Finding the right thickness of a film with (11-20) faces for a chosen density of states near the Fermi level in ZrTiN2 (P-6m2)

The goal is a density of states near the Fermi level of 0.56 states/eV per atom for ZrTiN2 (P-6m2), give or take 0.01 states/eV per atom. The question is what thickness of a film with (11-20) faces gets there. We use PBE calculations in GPAW 26.7.0 to find out. Runs were possible at a fixed set of settings only. These were 4.6, 6.2, 7.7 and 9.2 Å.

A first calculation at 4.6 Å gives 0.69 states/eV per atom. With 7.7 Å, the value is 0.54 states/eV per atom. This setting comes next because the first run, at one end of the range, gave a value that was too high. Only one side was left to try. The target lies between the results at 4.6 Å and 7.7 Å. So we try 6.2 Å, which lies in between. It gives 0.56 states/eV per atom. The value is within the tolerance. No further runs are needed.